Searching crystals that contain nickel for a target band gap

The question here is which of 8 crystals that contain nickel has a band gap of 1.79 eV, within 0.10 eV. We calculate the band gap one candidate at a time, with AM05+U in VASP. The structures used here were relaxed beforehand with r2SCAN.

The following table gives the mean atomic mass of each candidate, known before the search starts.

```
candidate          structure  mean atomic mass (u)
CsNiF3      cubic perovskite                 49.72
Mg2ZnNiO4                 Pm                 29.58
Ti2FeNiO6                 R3                 30.63
KNiF3       cubic perovskite                 30.96
Ba2NiF6               I4/mmm                 49.70
Mg4Zn3NiO8              P3m1                 30.00
Mg4ZnNi3O8             P-6m2                 29.17
TiNiO3                   R-3                 30.91
```

In earlier results for crystals that contain nickel, the band gap was mostly larger where the mean atomic mass was higher. We use that to pick the next candidate.

For KNiF3, the first candidate, we get 5.34 eV. We need to come down, so we try Mg4ZnNi3O8, whose mean atomic mass of 29.17 u is lower. The calculation gives 1.75 eV. The result lies within the tolerance, which makes this crystal the answer.